Find the biaxial strain in the (0001) plane that brings the volume per atom of MgZn2O3 (P3m1) to 12.546 Å³ within 0.010 Å³. Calculations use SevenNet-l3i5 in SevenNet 0.13.0. The available settings are 0, +0.75, +1.5 and +2.25 %. Runs cannot be performed anywhere else.

A first calculation at 0 % yields 12.354 Å³. At present the value is too low. It is known that stretching a crystal usually gives it more volume, so the search moves to +1.5 %. This gives 12.518 Å³. The last step went the right way but not far enough, so we go on to +2.25 %. It gives 12.587 Å³. Neither +1.5 % nor +2.25 % gives a result within the tolerance, although the target of 12.546 Å³ lies between them and no setting exists in between. The closest result is that of +1.5 %, namely 12.518 Å³. A straight line through the two results meets the target at about +1.80 %.

Below is a summary of every run, listed in the order in which it was done.

| strain (%) | volume per atom (Å³) |
|---|---|
| 0 | 12.354 |
| 1.5 | 12.518 |
| 2.25 | 12.587 |